## Exercise: adjusting the biaxial strain in the (0001) plane to set the mean nearest-neighbour distance of WSiC2 (P3m1)

Using UPET 0.3.1 with PET-OMat-S, we search for the biaxial strain in the (0001) plane at which the mean nearest-neighbour distance of WSiC2 (P3m1) equals 1.9485 Å within 0.0010 Å. The runs are restricted to 0, +0.75, +1.5 and +2.25 %, and no other settings can be used.

We start at +1.5 %, which gives 1.9527 Å. The value so far is too high. Since stretching a crystal usually moves its atoms apart, the next setting should be +0.75 %, which gives 1.9457 Å. Although 1.9485 Å falls between the results for +0.75 % and +1.5 %, neither is close enough, and there is no setting between them to try. We therefore report +0.75 %, at 1.9457 Å, as the closest. Interpolating linearly between the two suggests the target would be reached at about +1.05 %.